# Which biaxial strain in the (001) plane gives HfTiO4 (C2/m) the wanted band gap

I search for the biaxial strain in the (001) plane at which the band gap of HfTiO4 (C2/m) comes to 3.067 eV, accepting a deviation of 0.020 eV. Each run is a PBEsol calculation in the unnamed plane-wave code. For the calculations, I am limited to 0, +1.5, +3 and +4.5 %.

My first calculation is at 0 %, and the result is 3.396 eV. Starting from the extreme setting gave a value that is too high, so I move inward to +3 %. The result is 3.180 eV.

From the last two points, a straight line gives roughly +4.6 %. The closest setting I can use is +4.5 %, and it gives 3.056 eV. That is close enough to the target of 3.067 eV, and I stop.